Crystals that contain calcium: picking a crystal by its volume per atom

The task is to find, among 13 crystals that contain calcium, one with a volume per atom of 12.6 Å³, to within 0.7 Å³. Each candidate needs its own PBE calculation in Quantum ESPRESSO. The table gives the mean atomic mass, already known, for every candidate.

```
candidate                  mean atomic mass (u)
CaTiO3 (cubic perovskite)                 27.19
BaCa2PbSe (P4/mmm)                       100.73
CaOsSeO2 (P4/mmm)                         68.26
BaCaO2 (P4/mmm)                           52.35
CaHfAl2O6 (P4/mmm)                        36.85
Ca2TiSnO6 (R3m)                           34.27
Ca2ZnGe (Fmmm)                            54.54
Ca3VAs2C (P-6m2)                          47.58
SrCaZrTiO6 (P4_2/m)                       36.28
CaTi2O4 (Cmcm)                            28.54
CaIn2SbP (P6_3mc)                         84.49
CaLi2MgP2O8 (P-3)                         19.16
Ca4MnS5 (P-6m2)                           37.55
```

The choice follows a trend from earlier results for crystals that contain calcium. Where the mean atomic mass is higher, the volume per atom is mostly larger as well.

The first candidate is CaOsSeO2, and its volume per atom comes out as 16.8 Å³. That is too high, so the next candidate has a lower mean atomic mass: Ca2ZnGe, with 54.54 u. It gives 23.8 Å³. The rule of thumb fails for Ca2ZnGe, whose result lies further from the target. Other factors besides the mean atomic mass matter, and the search continues. To bring the value down, you take CaTiO3, with a lower mean atomic mass (27.19 u), and obtain 11.7 Å³. From a linear estimate, the target sits at a mean atomic mass of about 29.22 u. CaTi2O4, with 28.54 u, is the nearest candidate left and gives 10.9 Å³. CaTi2O4 goes against the rule of thumb and takes the value further from the target. Clearly the mean atomic mass alone does not decide, and you carry on. Since the value falls short of the target, SrCaZrTiO6 comes next, with a higher mean atomic mass of 36.28 u. It gives 12.8 Å³. The value is close enough to 12.6 Å³, so this crystal is the answer.